### The minimum optical phonon frequency across crystals of space group P3m1 and the search for a desired value

Calculations with GPAW 26.7.0, using LDA, are performed candidate by candidate in order to find which of 11 crystals of space group P3m1 has a minimum optical phonon frequency of 43 cm⁻¹, within 3 cm⁻¹. The table below lists the volume per atom of each candidate, taken from calculations carried out previously.

| candidate | volume per atom (Å³) |
|---|---|
| ZnGaNiBi | 17.67 |
| CuBiPCl | 20.36 |
| TiSiC2 | 11.24 |
| ZrPI | 25.41 |
| AlIn2SbAs2 | 27.46 |
| LiInSe2 | 24.64 |
| ZnHgSe2 | 24.59 |
| GaAuTe2 | 29.26 |
| Co2NiGe2 | 12.17 |
| LiInTe2 | 30.66 |
| LiInS2 | 21.56 |

Which candidate to try is decided with reference to crystals of space group P3m1, for which earlier work shows that a larger volume per atom is mostly accompanied by a lower minimum optical phonon frequency.

The calculation for LiInTe2, the first candidate, yields 24 cm⁻¹. As the result falls short of the target, the next candidate should have a smaller volume per atom. GaAuTe2, with 29.26 Å³, yields 26 cm⁻¹. Joining the last two results by a straight line suggests a volume per atom near 17.36 Å³. Among those left, ZnGaNiBi (17.67 Å³) is the nearest and gives 110 cm⁻¹. On a linear estimate from the last two results, the target corresponds to a volume per atom of roughly 26.91 Å³. The closest remaining candidate is AlIn2SbAs2, at 27.46 Å³, which yields 35 cm⁻¹. A linear estimate places the target at a volume per atom of about 26.42 Å³, and the remaining candidate nearest to it is ZrPI, whose volume per atom is 25.41 Å³. Its result is 99 cm⁻¹. The search therefore closes here. For the wanted crystal, the evidence gathered thus far and the guiding rule indicate a volume per atom somewhere between 25.41 Å³ and 27.46 Å³, and no remaining candidate has one in that interval. The nearest value obtained was 35 cm⁻¹, for AlIn2SbAs2.